At which share of Ga replaced by Al does Ga2TeSe (P-6m2) have a band gap of 0.86 eV, within 0.02 eV? This is determined with PBE+D3(BJ) calculations in the unnamed code. Only the following settings are available for runs: 0, 25, 50, 75 and 100 %.

The search begins at 0 %, with a result of 0.18 eV.

The opening run at the end of the available range fell short of the target. With one side excluded, 25 % is tried next. It gives 0.56 eV.

The last two runs, joined by a straight line, meet the target at roughly 45 %. The next run is at 50 %: 0.69 eV.

From a straight line through the last two points, the target lies near 83 %. At 75 %, the nearest setting, the result is 0.80 eV.

A straight line through the last two runs reaches the target near 89 %. The nearest available setting, 100 %, gives 0.85 eV.

With this result inside the tolerance, the search ends. It took five runs.